### Tuning the density of ZnCd2Se2S (Cm) by biaxial strain in the (100) plane

The density of ZnCd2Se2S (Cm) is to reach 5.201 g/cm³, within 0.010 g/cm³, by choice of the biaxial strain in the (100) plane. Runs use Stillinger-Weber in LAMMPS. The settings open to calculation are -2, -1, 0, +1 and +2 %, and no others.

The search starts at 0 %, with a result of 5.334 g/cm³. The current value is too high. It is known that stretching a crystal usually lowers its density. The next setting is therefore +1 %, giving 5.268 g/cm³. By a straight line through the last two runs, the target lies near +2.0 %. At +2 %, the nearest available setting, the result is 5.204 g/cm³. This is within the tolerance. The search is complete after three runs.

All runs described above are listed below in the order in which they were made.

<table>
<tr><th>strain (%)</th><th>density (g/cm³)</th></tr>
<tr><td>0</td><td>5.334</td></tr>
<tr><td>1</td><td>5.268</td></tr>
<tr><td>2</td><td>5.204</td></tr>
</table>